Among 14 crystals that contain niobium, we look for a formation energy of -0.322 eV/atom, within 0.030 eV/atom. Calculations with PBEsol in GPAW handle one candidate at a time.

The following table shows the mean nearest-neighbour distance of each candidate. These values come from earlier calculations.

| candidate | mean nearest-neighbour distance (Å) |
|---|---|
| Ti3NbCo8 (P-4m2) | 2.45 |
| YNbBe2Si2 (P-3m1) | 2.36 |
| NbVCN (R3m) | 2.10 |
| NbN (WC type) | 2.21 |
| Nb6C2N (P312) | 2.15 |
| Nb3Zn (Pmm2) | 2.65 |
| Ti2TaNbV4Si8 (Amm2) | 2.56 |
| Hf2TaNbC4 (P4/mmm) | 2.25 |
| NbReGe4 (C2/m) | 2.69 |
| Nb4GeC3 (P6_3/mmc) | 2.26 |
| Ta2NbW3 (Cmm2) | 2.74 |
| ZrNbC2 (P3m1) | 2.14 |
| TaNbC (P2/m) | 2.18 |
| NbW2Mo2 (Fmmm) | 2.71 |

In earlier results for crystals that contain niobium, those with a larger mean nearest-neighbour distance mostly had a higher formation energy. This rule shapes which candidate comes next. We start with Nb3Zn. The calculation gives 0.133 eV/atom. That is too high, so the next candidate should have a smaller mean nearest-neighbour distance. The choice is YNbBe2Si2, whose mean nearest-neighbour distance is 2.36 Å. It gives -0.601 eV/atom. The last two results define a straight line. It reaches the target at a mean nearest-neighbour distance of roughly 2.47 Å. Ti3NbCo8, at 2.45 Å, is the nearest candidate left, and it gives -0.308 eV/atom. That result is close enough to the target of -0.322 eV/atom. The search ends with this crystal.